Screening crystals of space group Pm by shear modulus

There are 12 crystals of space group Pm to choose from, and the one wanted has a shear modulus of 85 GPa, to within 3 GPa. Its shear modulus is found by calculations with MACE-MPA-0 in MACE 0.3.16, done for one candidate after another.

For each candidate, the mean nearest-neighbour distance has been calculated before, and the values are given in the table below.

| candidate | mean nearest-neighbour distance (Å) |
|---|---|
| CoNi3SiGe3 | 2.333 |
| Al2AgAu | 2.642 |
| MnFe2Ni6Pd3 | 2.529 |
| Zn2Cd2Se3S | 2.485 |
| ZrHfTi2Se8 | 2.647 |
| CoNiRu2Si4 | 2.359 |
| BaSrAl2As2 | 2.805 |
| NdFe3B4 | 2.002 |
| Hg8Te3Se2S3 | 2.692 |
| AlGa2BAs4 | 2.311 |
| CoPt3SiGe3 | 2.427 |
| CoPd3SiGe3 | 2.428 |

For crystals of space group Pm, previous calculations suggest that a larger mean nearest-neighbour distance usually goes together with a smaller value of the shear modulus. The search made use of this trend. Starting with CoNi3SiGe3, the shear modulus comes out as 66 GPa. Since the result is below the target, a crystal with a smaller mean nearest-neighbour distance is chosen next. This is AlGa2BAs4, whose mean nearest-neighbour distance is 2.311 Å, and it gives 34 GPa. Against the rule of thumb, AlGa2BAs4 gives a value further from the target. So the mean nearest-neighbour distance is only a rough guide, and more candidates are tried. Since the result is below the target, a crystal with a smaller mean nearest-neighbour distance is chosen next. This is NdFe3B4, whose mean nearest-neighbour distance is 2.002 Å, and it gives 85 GPa. This result is close enough to the target of 85 GPa, so the search ends with this crystal after three runs.